Out of 11 crystals of space group P2/m, which one comes to a Debye temperature of 191.88 K, within 10.00 K? We check the candidates one after another with SevenNet-l3i5 in SevenNet 0.13.0.

The volume per atom of every candidate is known from previous calculations. Here they are:

| candidate | volume per atom (Å³) |
|---|---|
| NbWMo2 | 16.50 |
| CoNi4Ru3 | 11.99 |
| TaNb2In | 19.49 |
| HfTiTa2N4 | 10.76 |
| Ti6TaWC8 | 10.39 |
| Ge6Se5S | 22.51 |
| AlInCu2O4 | 12.14 |
| Rb2Cd8AsP5 | 26.64 |
| ScGaSnO5 | 12.94 |
| Mn2CoNi | 10.55 |
| FeCo2Pt | 12.62 |

The choice is guided by a pattern seen earlier in crystals of space group P2/m. Those whose volume per atom is larger mostly have a lower Debye temperature. The search begins with Ge6Se5S, giving 290.95 K. The value lies above the target. A crystal with a larger volume per atom should help, so Rb2Cd8AsP5 (26.64 Å³) is next, giving 195.20 K. That settles it: this crystal is the one we were after.